# Determination of the share of S replaced by Te giving a set entropy at 298 K for SrS (rock salt)

We seek the share of S replaced by Te that brings the entropy at 298 K of SrS (rock salt) to 37.95 J/(K·mol of atoms), within 0.60 J/(K·mol of atoms), using PBEsol calculations in Quantum ESPRESSO 7.5. Given: calculations can be carried out at 0, 25, 50 and 100 % and at no intermediate or further setting.

First run, at 0 %: 33.88 J/(K·mol of atoms). Since the first run already sat at an end of the range and came out too low, every remaining candidate lies on one side of it. Next: 25 %. Result: 38.30 J/(K·mol of atoms). The target is 37.95 J/(K·mol of atoms), and this result is within the tolerance. Total: two runs.